## Picking a candidate from crystals that contain titanium by density of states near the Fermi level

We are looking among 15 crystals that contain titanium for one with a density of states near the Fermi level of 0.40 states/eV per atom, give or take 0.02 states/eV per atom. Candidates are calculated one by one with PBEsol in VASP 6.6.1. Here is the mean nearest-neighbour distance of each candidate, taken from earlier calculations:

| candidate | structure | mean nearest-neighbour distance (Å) |
|---|---|---|
| Ti2WSi6 | C2/m | 2.6138 |
| TiTe | NiAs type | 2.7589 |
| TiAl | C2/m | 2.7383 |
| ZrHfTiRuN4 | P2/m | 2.1716 |
| TiNbPb2O6 | Amm2 | 2.0877 |
| Na2TiMoO6 | P4/mmm | 2.0312 |
| TiVO4 | R-3m | 2.0381 |
| TiTaRe2 | Pmmm | 2.6798 |
| Ti4Au3Ir | P4/mmm | 2.7208 |
| Ti3MoSi2Ge2 | Pmm2 | 2.6249 |
| Sr2TiNbO6 | Fm-3m | 2.1351 |
| Ti2Si3Sn2C3 | P3m1 | 2.1017 |
| Ba2TiMoS6 | P-3m1 | 2.6038 |
| Ti4Ga2CN | P-3m1 | 2.2520 |
| Ti4Cu3Ag | Amm2 | 2.5943 |

Among crystals that contain titanium, those with a larger mean nearest-neighbour distance mostly have a higher density of states near the Fermi level as well, judging by earlier results. That shapes which candidate we try. We start with Ti3MoSi2Ge2. Its density of states near the Fermi level is 0.51 states/eV per atom. Above target, so on to Ti4Cu3Ag, where the mean nearest-neighbour distance is smaller (2.5943 Å). It gives 0.61 states/eV per atom. Against the rule of thumb, Ti4Cu3Ag ends up further from the target. Mean nearest-neighbour distance is only part of the picture, so the search goes on. Since the value is too high, we try Ti4Ga2CN, which has a smaller mean nearest-neighbour distance of 2.2520 Å. Result: 0.41 states/eV per atom. So this is the one, and the search ends here.